To find a crystal among 12 crystals that contain palladium whose entropy at 298 K is 44.23 J/(K·mol of atoms), within 0.60 J/(K·mol of atoms), we run PET-OMAD-S calculations in UPET for one candidate at a time.

The following table gives the known mean atomic mass for every candidate.

\begin{tabular}{lrr}
\hline
candidate & structure & mean atomic mass (u) \\
\hline
BaPd2 & cubic Laves & 116.7 \\
HfPdSn & half-Heusler & 134.5 \\
PdPt3As8 & R-3 & 107.6 \\
Pd3Rh & Cu3Au type & 105.5 \\
TaPdSi & Pnma & 105.2 \\
ZnPdF6 & R-3 & 35.7 \\
BaPd5 & P6/mmm & 111.6 \\
K2PdC2 & P-3m1 & 41.7 \\
BaPdAs & P-6m2 & 106.2 \\
PdSb & NiAs type & 114.1 \\
PdPtAs4 & P2\_1/c & 100.2 \\
BaPd2P2 & I4/mmm & 82.4 \\
\hline
\end{tabular}

The choice is guided by a trend seen in earlier results for crystals that contain palladium: a higher mean atomic mass mostly comes with a higher entropy at 298 K. A first calculation for PdSb yields an entropy at 298 K of 42.16 J/(K·mol of atoms). Being below the target, this points to a higher mean atomic mass, so we try BaPd2 at 116.7 u. It yields 44.16 J/(K·mol of atoms). This is the crystal we wanted, and the search ended after two runs.